Band gap of BP (zinc blende) versus pressure: search for a target value

The aim is to find the pressure at which the band gap of BP (zinc blende) reaches 1.289 eV, within 0.007 eV. Calculations with PBE in GPAW 26.7.0 are used. The calculations use structures relaxed with PBEsol. The available settings are limited to 0, 5, 10 and 20 GPa.

The run at 0 GPa comes first and gives 1.359 eV. With the value of the first run too high at the extreme setting, the search can proceed in one direction only. It continues with 5 GPa, giving 1.325 eV. By linear estimate from the last two runs, the target lies at about 10.3 GPa. The run at 10 GPa, the nearest setting available, gives 1.289 eV. This lies within the tolerance, and the search is complete.